## VCrSe4 (Imma): mean nearest-neighbour distance as controlled by pressure

The question addressed here is what pressure gives VCrSe4 (Imma) a mean nearest-neighbour distance of 2.484 Å, to within 0.001 Å. Each step is a calculation with PBE, carried out in the unnamed code. The available settings are limited to 0, 0.5, 1 and 2 GPa.

At 0 GPa, the starting point, the result is 2.501 Å.

The current value is too high, and pressure usually brings the atoms closer together. The search therefore continued with 0.5 GPa, which produced 2.497 Å.

On a straight-line estimate the target falls at about 2.12 GPa, so the next run is at the nearest setting, 2 GPa. It gives 2.484 Å.

This meets the target within the tolerance, and the search finished after three runs.

All of the runs described above are given in the following table, in the order in which they were made.

| pressure (GPa) | mean nearest-neighbour distance (Å) |
|---|---|
| 0 | 2.501 |
| 0.5 | 2.497 |
| 2 | 2.484 |